Maximum zone-centre phonon frequency without LO shift across crystals of space group Immm that contain oxygen: search for a target value

Sought here is a crystal among 11 crystals of space group Immm that contain oxygen with a maximum zone-centre phonon frequency without LO shift of 942.9 cm⁻¹, within 10.0 cm⁻¹. Values come from r2SCAN in the unnamed code, one candidate at a time. From earlier calculations, each candidate has a known volume per atom:

| candidate | volume per atom (Å³) |
|---|---|
| Ti3SnO8 | 10.836 |
| Na2NiO2 | 12.132 |
| SrMg2O3 | 12.206 |
| Na2PtO2 | 13.524 |
| Li2NiO2 | 9.201 |
| Li2CuO2 | 9.687 |
| SrCd2O3 | 14.932 |
| WSi3O8 | 8.696 |
| SrCa2O3 | 15.806 |
| TiSn3O8 | 11.680 |
| Ir3WO8 | 10.859 |

Among crystals of space group Immm that contain oxygen, earlier results show that a larger volume per atom mostly goes with a lower maximum zone-centre phonon frequency without LO shift, and the choice follows this.

For Li2NiO2, the first candidate, the maximum zone-centre phonon frequency without LO shift is 635.0 cm⁻¹.

Too low. Turning to a smaller volume per atom, the next candidate is WSi3O8 (8.696 Å³), which gives 942.8 cm⁻¹.

This crystal is the one sought, matching 942.9 cm⁻¹. The search ends after two runs.